# Choice of pressure for a target volume per atom of HfCoNi2Si4 (Pm)

We search for the pressure that brings the volume per atom of HfCoNi2Si4 (Pm) to 12.176 Å³, within 0.060 Å³, using PBEsol calculations in VASP 6.6.1. Runs can be made at 0, 5, 10 and 20 GPa and at no other settings.

The first run, at 0 GPa, gives 12.844 Å³. Because pressure lowers the volume per atom, a value that is too high points to the next setting, 10 GPa. It gives 12.166 Å³. The result meets the target of 12.176 Å³ within tolerance, so the search stops here, after two runs. An interpolation between runs gives about 9.85 GPa for exactly 12.176 Å³.